I want to know at which pressure the maximum zone-centre phonon frequency without LO shift of MgS (P6_3mc) reaches 426 cm⁻¹, within 2 cm⁻¹. I answer this with PBEsol calculations in VASP 6.6.1. The available runs cover 0, 1.5, 3, 4.5 and 6 GPa and nothing in between.

The first run, at 0 GPa, gives 416 cm⁻¹. My first run used a setting at one end of the available range, and the value came out too low. That left only the settings on one side. I ran 1.5 GPa next, and it gave 427 cm⁻¹.

This result meets the target within the tolerance, and two runs were enough. By interpolation between runs, the value would be exactly 426 cm⁻¹ at about 1.36 GPa.